Searching over the pressure for a target density in AlAuTeSe (P4mm)

The task is to find the pressure at which AlAuTeSe (P4mm) has a density of 7.807 g/cm³, allowing a deviation of 0.060 g/cm³. To do so, we perform calculations with MACE-MPA-0 in MACE 0.3.16. In the present case, a calculation can be run at 0, 2, 4 and 8 GPa only.

At 0 GPa, the calculated value is 7.632 g/cm³. The current value is too low. From physics we expect the following: pressure raises the density. Following this, we continue with 4 GPa and obtain 8.156 g/cm³. Assuming a straight line through the two most recent points, we expect the target at about 1.3 GPa. The run at 2 GPa, the nearest available setting, gives 7.931 g/cm³. The results for 0 GPa and 2 GPa bracket the target of 7.807 g/cm³, and there is no setting between them. Neither result lies within the tolerance. The best we can report is 2 GPa, which gives 7.931 g/cm³, together with a linear estimate of about 1.2 GPa for the setting that would meet the target.

To close this part, the runs are shown once more in a single table, in the order in which they were done.

| pressure (GPa) | density (g/cm³) |
|---|---|
| 0 | 7.632 |
| 4 | 8.156 |
| 2 | 7.931 |